This section looks for a mean nearest-neighbour distance of 2.510 Å, within 0.040 Å, among 11 crystals of space group Amm2. We compute the mean nearest-neighbour distance of each candidate separately, with PBE in VASP. The table below gives the known mean atomic mass of each candidate.

| candidate | mean atomic mass (u) |
|---|---|
| Co2Ni4P3 | 49.51 |
| Rb6SbPTe8 | 105.40 |
| Hf3Nb5C2N6 | 69.25 |
| Al13CdCo2 | 36.32 |
| ScNbSn2O6 | 47.13 |
| Ba4Bi2PN | 126.53 |
| MgZn2CdO4 | 41.43 |
| Si4GeC3 | 27.63 |
| Sc3ZrHf2FeTe2 | 99.35 |
| Na2Au2TeSe | 107.75 |
| MgFeS2O8 | 22.69 |

In earlier results for crystals of space group Amm2, the mean atomic mass and the mean nearest-neighbour distance mostly rise together. A higher mean atomic mass thus points to a larger mean nearest-neighbour distance. This guides the choice. We start with MgFeS2O8. The calculated mean nearest-neighbour distance is 1.574 Å. This lies below the target. We therefore try Sc3ZrHf2FeTe2, whose mean atomic mass is higher, at 99.35 u. Its result is 2.809 Å. A linear estimate from the last two results points to a mean atomic mass near 80.79 u. The closest remaining candidate is Hf3Nb5C2N6 (69.25 u). Its result is 2.207 Å. The search aimed at 2.510 Å. From the results and the guiding rule, the mean atomic mass of the wanted crystal should fall between 69.25 u and 99.35 u. No untried candidate lies there. The value for Sc3ZrHf2FeTe2, 2.809 Å, came closest. The search therefore ended without a result.